I searched 11 crystals that contain oxygen for a density of 5.32 g/cm³ within 0.10 g/cm³. The density of each candidate was computed individually with WC in SIESTA. The candidates and their known mean atomic masses are as follows.

```
candidate  structure  mean atomic mass (u)
TiV2WO8           Pm                  38.5
La2PdO4       I4/mmm                  64.0
YScO3           R-3c                  36.4
W3MoO12         Pmm2                  52.5
WMoO6           P4mm                  47.0
TiVO4           P2_1                  27.1
LaTaO4          Cmmm                  64.0
KNO2              Cm                  21.3
ZrTiGe2O8       Immm                  34.4
Ba2TiSiO6      Fm-3m                  44.7
ScGa2BiO6         R3                  48.9
```

In earlier results for crystals that contain oxygen, those with a higher mean atomic mass mostly had a higher density. I relied on this when choosing the next candidate. I began with W3MoO12, which gave 6.26 g/cm³. As the result was above the target, the next candidate needed a lower mean atomic mass. Ba2TiSiO6, with 44.7 u, gave 6.36 g/cm³. Against expectation, Ba2TiSiO6 moved the value away from the target, and the mean atomic mass is therefore not the whole story. With the result too high, a lower mean atomic mass was called for, and ZrTiGe2O8 (34.4 u) came next, giving 5.32 g/cm³. That places the crystal within the tolerance, and the search among the candidates ended there.